Finding the biaxial strain in the (001) plane that gives LaSb2 (Cmcm) a chosen in-plane stress

Our aim is an in-plane stress of 0.41 GPa for LaSb2 (Cmcm), within 0.08 GPa, by choosing the biaxial strain in the (001) plane. We find the right setting through PBEsol calculations done with GPAW. Only the following settings can be computed: -1, -0.5, +0.5 and +1 %.

We begin at -1 %, which gives -0.88 GPa. We know that more stretching needs more tensile stress. With the current value too low, this points to +0.5 % as the next setting, and the run there gives 0.41 GPa. With this, the target of 0.41 GPa is met within the tolerance, and we stop.